Calculations with PBEsol in VASP were run for Pd6Si2Ge (P-6) to find the pressure giving a density of 10.294 g/cm³, within 0.020 g/cm³. Runs were limited to 0, 3, 6 and 9 GPa, and the answer was sought among these settings only.

A first run was made at 0 GPa. It gave 9.992 g/cm³.

So far the value had been too low. It is established that pressure raises the density, so 3 GPa was chosen for the next run, and it gave 10.144 g/cm³.

Drawing a straight line through the last two results gave about 6.0 GPa for the target. The run at 6 GPa, the nearest possible setting, gave 10.288 g/cm³.

With this result inside the tolerance, the search was complete after three runs.